Matching a target formation energy among crystals that contain gallium

The question is which of 16 crystals that contain gallium has a formation energy of −2.574 eV/atom, to within 0.100 eV/atom. We answer it with SevenNet-l3i5+D3(BJ) calculations in SevenNet 0.13.0, one candidate at a time. For each candidate, the volume per atom is known from earlier calculations and appears in the table below.

| candidate | volume per atom (Å³) |
|---|---|
| GaInSe2 (Pm) | 27.014 |
| GaInO3 (Cm) | 12.238 |
| ScAlGa2O6 (R3) | 9.942 |
| GaIn5As6 (Cm) | 27.623 |
| Al2GaP3 (Imm2) | 20.177 |
| Al2GaIn3Sb6 (Cm) | 31.774 |
| Mg2Ga2O5 (P2_1/m) | 12.019 |
| ScAl2GaO6 (P-3m1) | 10.086 |
| Al5GaN6 (R3) | 10.577 |
| AlGaIn2O6 (P-6m2) | 11.426 |
| Al4GaIn3N8 (P1) | 12.374 |
| GaIn5Sb3As3 (Cm) | 30.631 |
| Al2GaAs3 (Imm2) | 22.913 |
| Ga3In5Te3Se5 (Cm) | 30.066 |
| GaSe (R3m) | 24.541 |
| GaNO4 (I-4) | 11.128 |

We rely on earlier results for crystals that contain gallium, in which a larger volume per atom mostly accompanies a higher formation energy, to select among the candidates.

A first calculation for Al4GaIn3N8 gives −0.782 eV/atom.

This is too high, so we turn to a crystal with a smaller volume per atom: ScAlGa2O6, with 9.942 Å³, gives −2.596 eV/atom.

With this result, the search finds the crystal that matches the target of −2.574 eV/atom.